### Tuning the volume per atom of Cd4HgTe3Se2 (Imm2) by biaxial strain in the (100) plane

We search for the biaxial strain in the (100) plane that brings the volume per atom of Cd4HgTe3Se2 (Imm2) to 32.43 Å³, with a tolerance of 0.03 Å³. Each run uses PET-OMat-S+D3(BJ) in UPET. The choice of settings is limited to -1, -0.5, 0, +0.5 and +1 %.

The first run, at 0 %, gives 32.28 Å³. It is known that stretching a crystal usually gives it more volume. The value so far is too low, so the next run uses +1 %, with a result of 32.62 Å³. From the last two runs, a linear estimate gives roughly +0.44 %. The nearest setting is +0.5 %, with a result of 32.45 Å³. The value is close enough to the target, so the search ends after three runs.